Solution: choosing the share of Sb replaced by Bi that gives B2SbAs (P-4m2) its wanted mean nearest-neighbour distance

Problem: at which share of Sb replaced by Bi does the mean nearest-neighbour distance of B2SbAs (P-4m2) reach 2.196 Å, within 0.002 Å? Calculations with PET-OMat-S in UPET answer this. Results can be obtained for 0, 25, 50, 75 and 100 %, and for no other settings.

Starting at 75 %, the result is 2.183 Å.

Too low so far. A second run at 100 %, needed to see the direction, gives 2.196 Å. The run at 100 % gives 2.196 Å and so meets the target. The search needed two runs.